Target volume per atom for ZrCo6Ge6 (P6/mmm): scan of biaxial strain in the (11-20) plane

At which biaxial strain in the (11-20) plane does the volume per atom of ZrCo6Ge6 (P6/mmm) reach 12.15 Å³ within 0.03 Å³? Determined by calculations with LDA in Quantum ESPRESSO 7.5. Calculations can be run at -1.6, -0.8, 0, +0.8 and +1.6 % and at no other settings.

The first run, at +1.6 %, gives 12.68 Å³. +0.8 % comes next, because the value is too high and stretching a crystal usually gives it more volume. It yields 12.55 Å³. A straight line through the last two results points to about -1.66 %. The nearest setting, -1.6 %, gives 12.17 Å³. The search is complete after three runs, as this result lies within tolerance.